There are 15 crystals that contain yttrium to choose from. We want a band gap of 2.156 eV, with a tolerance of 0.200 eV. GPAW computes one candidate at a time with PW91. A separate relaxation with PBEsol gave the crystal structures.

For every candidate, the mean atomic mass is already known. It is listed below.

```
candidate     structure  mean atomic mass (u)
LaY3N4             Cmmm                  57.7
Y3ScO6               R3                  40.8
YGa2InN4           P3m1                  49.9
Y2MgGeSb         Pmc2_1                  79.3
Y2HfTiO7             Cm                  46.9
YMnC             P4/nmm                  52.0
YNiBi      half-Heusler                 118.9
Y3AlCdS7           P6_3                  52.5
Y2ScBiO6             R3                  52.8
YScSi2O7             C2                  27.5
Y2Si2O7            C2/m                  31.5
LiYTe2             R-3m                  87.8
YAlSe3             R-3c                  70.6
YAlO3              R-3c                  32.8
LaYAl2O6         P4/mmm                  37.8
```

For crystals that contain yttrium, mean atomic masses and band gaps mostly move in opposite directions in earlier results. So a higher mean atomic mass points to a smaller band gap. The choice follows this rule.

We start with YScSi2O7. The result is 4.769 eV. This is too high. So a crystal with a higher mean atomic mass comes next. That is LaY3N4, with a mean atomic mass of 57.7 u. It gives 0.163 eV. A straight line through the last two results puts the target at a mean atomic mass of about 44.6 u. Among those left, Y2HfTiO7 comes nearest, at 46.9 u. It gives 4.277 eV. The linear estimate from the last two results is a mean atomic mass of about 52.5 u. The closest remaining candidate is Y3AlCdS7, with 52.5 u. Its result is 2.228 eV. That is the crystal we wanted. The search took four runs.